### Finding the right share of Zr replaced by Hf for the lattice parameter b of Zr2Cu (C2/m)

You wanted to know what share of Zr replaced by Hf brings the lattice parameter b of Zr2Cu (C2/m) to 3.184 Å, give or take 0.002 Å. I ran PBEsol calculations in the unnamed plane-wave code to find out. The set-up only allows runs at 0, 25, 50, 75 and 100 %, so I can't check any intermediate values.

A first calculation at 0 % came out at 3.205 Å.

The first run used a setting at one end of the range, and its result was too high. That leaves only the settings on one side, so I tried 25 % next, which gave 3.200 Å.

Still short of the target, though heading the right way, so I pushed on to 50 % and got 3.197 Å.

Since the value moved towards the target without reaching it, I carried on in the same direction to 75 %, which gave 3.189 Å.

A straight line through the last two runs reaches the target at about 91 %. The nearest available setting is 100 %, which gave 3.181 Å.

None of the available settings gets within the tolerance. The target of 3.184 Å sits between the results for 75 % and 100 %, adjacent settings, and the better of them is 100 % with 3.181 Å. A linear interpolation suggests the target would be reached at about 91 %.